**Searching crystals that contain oxygen for a target transverse speed of sound**

MACE-MPA-0 calculations in MACE 0.3.16, one candidate at a time, are used to find which of 11 crystals that contain oxygen has a transverse speed of sound of 2.5 km/s to within 0.1 km/s.

The candidates and their volumes per atom, as found in earlier calculations, are as follows.

```
candidate,volume per atom (Å³)
SnSiO4 (C222_1),17.928
La3Al2CoO9 (P4/mmm),11.259
AlInO3 (cubic perovskite),10.415
PbGeO3 (R32),13.333
AgSnBO4 (I-4),13.912
TiSn3O8 (C222),13.522
Li2TaNbO6 (Cm),12.839
RbYHf2O6 (P4/mmm),13.857
TiTaV2O8 (Pm),11.110
SnSiO4 (Pmmm),10.434
AgSiBO4 (I-4),11.616
```

In earlier results for crystals that contain oxygen, volume per atom and transverse speed of sound mostly move in opposite directions: a larger volume per atom goes with a lower transverse speed of sound. The next candidate is chosen on that basis. The search starts at TiTaV2O8, which gives a transverse speed of sound of 2.8 km/s. The result is too high. Moving to a larger volume per atom, AgSiBO4 at 11.616 Å³ gives 3.4 km/s. The result for AgSiBO4 moved away from the target, against the rule of thumb. Volume per atom is not all that counts. The search continues. To bring the value down, RbYHf2O6 is chosen for its larger volume per atom (13.857 Å³). Result: 3.4 km/s. Too high. SnSiO4 (C222_1), whose volume per atom is 17.928 Å³, is larger in volume per atom and gives 2.5 km/s. This crystal meets the target within the tolerance. The search stops here.